Our aim is to tune the share of Si replaced by Sn until the density of Si3Ge5 (P-43m) equals 4.26 g/cm³ within 0.06 g/cm³, with every step computed using r2SCAN in VASP 6.6.1. The settings available for the runs are limited to 0, 33.3, 66.7 and 100 %.

At 33.3 %, the initial run gives a value of 4.77 g/cm³. Because the value exceeds the target and one point alone does not reveal the trend, we add a run at 100 %, which yields 5.48 g/cm³. The last step went the wrong way, so the next run is at 0 %, on the other side. It gives 4.29 g/cm³. This meets the target of 4.26 g/cm³ within the tolerance, and so the search is finished.